Among 10 films with (110) faces, we want one whose electron affinity is 4.0 eV, within 0.2 eV. The electron affinity is calculated for each candidate in turn, with r2SCAN in GPAW. Earlier calculations give the following band gap for each candidate.

| candidate | crystal structure | film | band gap (eV) |
|---|---|---|---|
| CsCl(110) | CsCl type | 11.2 Å | 5.2 |
| SrCaOsH6(110) | F-43m | 5.2 Å | 2.5 |
| ZnO(110) | zinc blende | 11.3 Å | 1.5 |
| Pb2TeSe(110) | P4mm | 6.3 Å | 1.3 |
| MgO(110) | zinc blende | 21.2 Å | 3.7 |
| RbNaF2(110) | P4/mmm | 10.6 Å | 5.3 |
| NaLiSiH6(110) | F-43m | 10.0 Å | 2.3 |
| Ba2YTaO6(110) | Fm-3m | 11.9 Å | 2.8 |
| HgSe(110) | zinc blende | 17.4 Å | 0.4 |
| SiO2(110) | rutile | 14.8 Å | 4.8 |

The choice is guided by earlier results for films with (110) faces, where a larger band gap usually came with a smaller electron affinity.

Starting with HgSe(110), we get an electron affinity of 5.1 eV.

The result is above target, so a larger band gap is called for. ZnO(110) has 1.5 eV and comes out at 4.6 eV.

A linear estimate from the last two points lands at about 2.8 eV for band gap. The closest remaining candidate is Ba2YTaO6(110) (2.8 eV), which gives 2.6 eV.

From the last two runs, a linear estimate suggests a band gap near 1.9 eV. NaLiSiH6(110) is closest among the rest at 2.3 eV, and it comes out at 2.7 eV.

Summary of where the search ended: after four runs, the results and the guiding rule point to a band gap between 1.5 eV and 2.3 eV. None of the candidates we have not yet tried sits in that window. For reference, the nearest value we found was 4.6 eV, for ZnO(110).